The question for ZrSiC2 (P3m1) is at which strain along [11-20] under uniaxial stress its minimum direct gap reaches 0.73 eV, within 0.01 eV. We answer it with LDA (VWN) calculations in FLEUR. The atomic positions and cell shapes had already been relaxed with r2SCAN before the present calculations. It is worth keeping in mind that the runs are limited to a fixed set of settings, namely -1.2, 0, +1.2 and +2.4 %.

The search begins at 0 %, where the value is 0.83 eV. Too high, then. To learn which way to go, a second run is made at +1.2 %, and it gives 0.93 eV. A linear estimate based on the last two runs places the target at roughly -1.2 %. At -1.2 %, the closest setting we can use, the result is 0.73 eV. With this value inside the tolerance, the search is complete after three runs.

The following table summarises the runs made, keeping the order in which they were done.

| strain (%) | minimum direct gap (eV) |
|---|---|
| 0 | 0.83 |
| 1.2 | 0.93 |
| -1.2 | 0.73 |